# SnS2 (Fd-3m): strain along [001] under uniaxial stress required for a target minimum direct gap

Calculations with WC in FLEUR determine at which strain along [001] under uniaxial stress the minimum direct gap of SnS2 (Fd-3m) reaches 1.18 eV within 0.01 eV. The calculations use structures previously relaxed with HSE06. Calculations are available only at -3.6, -2.4, -1.2 and 0 %.

The first run, at −2.4 %, gives 1.11 eV. The value is too low. Since a single run gives no direction, a second run follows at 0 %, giving 1.26 eV.

A straight line through the last two runs reaches the target at about −1.3 %. The nearest available setting, −1.2 %, gives 1.18 eV. This lies within tolerance, so the search stops after three runs.

For reference, the complete sequence of runs is tabulated below.

| strain (%) | minimum direct gap (eV) |
|---|---|
| −2.4 | 1.11 |
| 0 | 1.26 |
| −1.2 | 1.18 |